At what biaxial strain in the (11-20) plane does the density of ZnGeO3 (R-3) reach 6.352 g/cm³, within 0.010 g/cm³? We answer this with rigid-ion Morse calculations in LAMMPS 22 Jul 2025. Pick from -2.25, -1.5, -0.75 and 0 %. Those are the only settings we can run.

Our first setting is -1.5 %. It gives 6.483 g/cm³. With the value too high, we look to what we know: stretching a crystal usually lowers its density. This points to 0 %, which gives 6.351 g/cm³. That is within the tolerance, so the search stops here.